Density of AlIn3N4 (Cm) as a function of biaxial strain in the (010) plane

The biaxial strain in the (010) plane at which AlIn3N4 (Cm) has a density of 6.50 g/cm³ (tolerance 0.01 g/cm³) is determined from a series of PET-OMAD-S+D3(BJ) calculations with UPET 0.3.1. Calculations are available only at -2.25, -1.5, -0.75 and 0 %.

Starting at 0 %, the value obtained is 6.40 g/cm³. It is known that stretching a crystal usually lowers its density. As the value so far is too low, the search continued with −0.75 %. The result was 6.45 g/cm³. A straight line through the last two results puts the target near −1.50 %. At −1.5 %, the nearest setting available, the value is 6.50 g/cm³. The deviation from the target 6.50 g/cm³ is within the tolerance, so the search stops here.

Runs are tabulated below in the sequence in which they were performed.

\begin{tabular}{lr}
\hline
strain (\%) & density (g/cm³) \\
\hline
0 & 6.40 \\
-0.75 & 6.45 \\
-1.5 & 6.50 \\
\hline
\end{tabular}